Target minimum direct gap for Zn3CdHgTe5 (Cm) and the strain along [001] under uniaxial stress that yields it

Question: at which strain along [001] under uniaxial stress does the minimum direct gap of Zn3CdHgTe5 (Cm) reach 1.38 eV, within 0.01 eV? Calculations with HSE06@PBE in GPAW answer it. The crystal structures come from an earlier relaxation with PBEsol. Runs are available only at 0, +1, +2 and +3 %.

The search starts at 0 %. The result is 1.45 eV. The first run sat at an extreme setting and came out too high. That leaves settings on one side only. +1 % is next. It gives 1.42 eV.

By a straight line through the last two results, the target lies near +2.3 %. So the next run is at +2 %. It gives 1.38 eV. That is close enough to 1.38 eV. Search done after three runs.